## Which pressure gives W (bcc) the required lattice parameter a

The task is to find the pressure at which the lattice parameter a of W (bcc) reaches 3.1693 Å, within 0.0020 Å. r2SCAN calculations in the unnamed code provide the answer. We can run calculations only at 0, 4, 8, 12 and 16 GPa.

A first calculation at 12 GPa returns 3.1326 Å. The current result is too low, and pressure usually shortens the lattice parameters. The search therefore tries 8 GPa next and obtains 3.1442 Å. The linear estimate from the last two runs puts the target near -0.7 GPa. We run the closest setting, 0 GPa, and get 3.1693 Å. The result lies within the tolerance, which ends the search after three runs.